The task is to pick, from 11 crystals that contain cobalt, the one whose maximum zone-centre phonon frequency without LO shift is 460.6 cm⁻¹ within 8.0 cm⁻¹. We work through the candidates one by one, using PET-OMat-S in UPET 0.3.1. Before we start, it helps to look at the mean nearest-neighbour distance of each candidate, which is known from earlier calculations.

| candidate | structure | mean nearest-neighbour distance (Å) |
|---|---|---|
| Co2Ni2Pt | R-3m | 2.4827 |
| CoNiW4 | R-3m | 2.4008 |
| HfCoIr2Si4 | Pm | 2.3711 |
| Ti3Co2Si3 | Cmcm | 2.3644 |
| Al3In3Co2Ag2 | Pm | 2.5346 |
| MnFeCoNi | Pmmm | 2.4756 |
| CoNiB2 | Pmc2_1 | 1.9591 |
| CoPdB | Ima2 | 2.1268 |
| Fe6CoNi | Amm2 | 2.4573 |
| Nb3Co3Si2Ge | P-6 | 2.4601 |
| Al3Co2Ag | P4/mmm | 2.5261 |

Among crystals that contain cobalt, earlier results show that the maximum zone-centre phonon frequency without LO shift is mostly lower when the mean nearest-neighbour distance is larger. This guides our choice of candidate.

First up is CoNiW4, for which we obtain 227.3 cm⁻¹. We are below the target, so we go to CoPdB, whose mean nearest-neighbour distance of 2.1268 Å is smaller. This gives 460.9 cm⁻¹. This lies within the tolerance, so the search ends with this crystal.